This search covers 9 films with (11-20) faces that contain tellurium and looks for an electron affinity of 3.5 eV within 0.1 eV, using PBEsol as implemented in VASP for one candidate after another. We did not relax the structures again here. They come from an earlier relaxation with PBE. Before starting, it helps to have the band gap of each candidate at hand. These values come from earlier calculations:

```
candidate          crystal structure                    film  band gap (eV)
PtTeSe(11-20)                   P3m1                   3.9 Å            0.5
ZnTe(11-20)                 wurtzite                  10.9 Å            1.8
CdHgTeSe(11-20)                    –  9 Å, Te at the surface            1.1
CdSnTeSe(11-20)                  R3m                   8.7 Å            0.7
Al2TeC(11-20)                    R3m                   7.3 Å            0.8
Cd5Te2Se2S(11-20)                R3m                   4.5 Å            1.9
CdPbTeS(11-20)                   R3m                   8.5 Å            1.7
KScTeS(11-20)                    R3m                   4.1 Å            2.1
GeSn2Te2Se(11-20)               P3m1                   4.3 Å            0.9
```

Earlier results tell us that for films with (11-20) faces that contain tellurium, the electron affinity is mostly smaller when the band gap is larger. That guides the choice here.

We start with GeSn2Te2Se(11-20), which gives 3.9 eV. To bring the value down we choose a larger band gap: CdPbTeS(11-20) has 1.7 eV and gives 3.6 eV. This is close enough to the target of 3.5 eV, and the search ends with this crystal after two runs.